Electron affinity of AlP (zinc blende) as a function of thickness of a film with (110) faces

Which thickness of a film with (110) faces gives AlP (zinc blende) an electron affinity of 4.16 eV within 0.04 eV? Calculations with PBE in SIESTA 5.4.2 answer this. Runs are restricted to 3.9, 7.8, 11.7 and 15.6 Å, with no intermediate settings possible.

The first run, at 15.6 Å, gives 4.28 eV. Too high a value from the first run, made at the outermost setting, leaves one side to search. Running 7.8 Å next yields 4.16 eV. With the result this close to 4.16 eV, within the tolerance, no further runs are needed. The search took two runs.